Our question is which of 17 crystals that contain titanium has a volume per atom equal to 17.744 Å³, within a tolerance of 0.500 Å³. We answer it by calculating one candidate at a time, with PBEsol in the unnamed plane-wave code. Before we begin, we collect the known values of mean atomic mass for all candidates in a table.

```
candidate,mean atomic mass (u)
Ti2AlCuO6 (R3),28.2
TiNiSi4 (R-3m),36.5
Ti3Bi (P6_3/mmc),88.1
TiNb2Al5Co4 (Pm),50.4
TiW (Fd-3m),115.9
K4TiCO6 (C2),26.0
TiMo3N4 (Pm-3m),49.0
Zr2TiC3 (P-3m1),44.4
CsRbTi4P2C2 (I4mm),49.6
TiSiN2 (P4/nmm),26.0
HfTiSi4 (F222),56.4
TiNb2C3 (P-3m1),45.0
TiTaNb2 (Heusler),103.7
HfTiSe4 (P2_1),90.4
TiCoCu (Imma),56.8
TiV3O8 (C2/m),27.4
Ti3NbN4 (Pm-3m),36.6
```

Earlier results for crystals that contain titanium show that those with a higher mean atomic mass mostly have a larger volume per atom. We use this trend to guide our choice. The first candidate is TiSiN2, with a calculated volume per atom of 8.761 Å³. We are below the target, so we look for a higher mean atomic mass. The choice falls on Ti3Bi, with 88.1 u, which gives 18.019 Å³. Since the value lies within the tolerance, this is the crystal we set out to find. In total the search required two runs.